**Finding the biaxial strain in the (0001) plane that gives ZrHfTiN3 (P3m1) a chosen volume per atom**

The aim is to set the biaxial strain in the (0001) plane so that ZrHfTiN3 (P3m1) reaches a volume per atom of 10.825 Å³, to within 0.030 Å³. Calculations with PET-MAD-S 1.6 in UPET 0.3.1 are used for this. Only a fixed set of settings is allowed: -2.4, -1.2, 0, +1.2 and +2.4 %.

The first run is at 0 %. It gives 11.144 Å³. The result so far is too high. Physics gives a guide here: stretching a crystal usually gives it more volume. Following it, we choose -2.4 % and obtain 10.838 Å³. The result falls within the tolerance. No further runs are needed.